# A screen of crystals that contain lithium by formation energy

Calculations with PBEsol, run in SIESTA, are made one candidate at a time to find which of 14 crystals that contain lithium reaches a formation energy of −1.33 eV/atom, within 0.06 eV/atom.

The table lists the mean nearest-neighbour distance of each candidate, taken from earlier calculations.

| candidate | structure | mean nearest-neighbour distance (Å) |
|---|---|---|
| Li4PbP2 | R-3m | 2.55 |
| CaLiMg2 | P4/mmm | 3.11 |
| CaLiBi | half-Heusler | 3.10 |
| Li4NF | R-3m | 2.02 |
| Li4InCuSn2 | R-3m | 2.70 |
| Li2AuGe | F-43m | 2.67 |
| LiBeSb | P6_3mc | 2.54 |
| NaLi4Ag3S4 | P-43m | 2.57 |
| LiMgPtSn | F-43m | 2.79 |
| Li3La | P4/mmm | 3.16 |
| LiGaHg2Te4 | I-4 | 2.69 |
| Li4AgBr2Cl3 | Immm | 2.61 |
| Li8SnO6 | R-3 | 1.94 |
| LiSbS3 | R3c | 2.51 |

Within crystals that contain lithium, those with a larger mean nearest-neighbour distance have mostly shown a higher formation energy in earlier results, and this guides the search.

The search begins with LiMgPtSn. Its formation energy is −0.68 eV/atom. Since the value is too high, we turn to LiSbS3, with a smaller mean nearest-neighbour distance of 2.51 Å. The result is −0.44 eV/atom. Contrary to the rule of thumb, LiSbS3 took the value further from the target. The mean nearest-neighbour distance is clearly not all that counts, and the search continues. To bring the value down, the search moves to a smaller mean nearest-neighbour distance. With 2.02 Å, Li4NF is chosen, and it gives −1.31 eV/atom. This crystal is the one that was looked for, and the search ends here.